Tuning the in-plane stress of MoN (P6_3/mmc) by biaxial strain in the (10-10) plane

At which biaxial strain in the (10-10) plane does the in-plane stress of MoN (P6_3/mmc) reach 7.8 GPa, within 1.0 GPa? Calculations with PET-OMat-S in UPET 0.3.1 answer this. The data set covers -1.6, -0.8, +0.8 and +1.6 % and no other settings.

Run 1 is at +0.8 %. The result is 5.7 GPa. The current value is too low. The next setting is +1.6 %, because more stretching needs more tensile stress. The result is 10.7 GPa. No setting meets the target. +0.8 % and +1.6 % are neighbours, and the target of 7.8 GPa lies between their results. Neither result is within the tolerance. The closest is +0.8 %, with 5.7 GPa. A straight line between the two results reaches 7.8 GPa at about +1.14 %.